Finding the biaxial strain in the (0001) plane for a target mean nearest-neighbour distance in LaAgSO (P3m1)

We look for the biaxial strain in the (0001) plane at which LaAgSO (P3m1) has a mean nearest-neighbour distance of 2.383 Å. A deviation of up to 0.004 Å is accepted. The calculations use PBE in VASP. We can run calculations at the following settings only: -1.6, -0.8, 0, +0.8 and +1.6 %.

A first calculation at 0 % yields 2.423 Å. The current value is too high. From physics, stretching a crystal usually moves its atoms apart. The search therefore moves to -0.8 %. This run gives 2.403 Å.

The last two runs define a straight line. That line meets the target at about -1.60 %. The next run is at the nearest available setting, -1.6 %, and gives 2.384 Å. This is within the tolerance of the target. The search stops here.